A search over thickness of a film with (110) faces for a chosen electron affinity of SnSeS (Imma)

The aim was to find the thickness of a film with (110) faces at which the electron affinity of SnSeS (Imma) reached 4.670 eV, within 0.030 eV. This was done with r2SCAN calculations in the unnamed code. Runs were possible at 5.3, 8, 10.6 and 13.3 Å and at no intermediate or further settings.

At 10.6 Å, the first run gave 5.197 eV.

The value lay above the target, but one run did not indicate the direction of change. A second run at 5.3 Å gave 4.673 eV. That value was close enough to 4.670 eV, and no further runs were made. In total the search took two runs.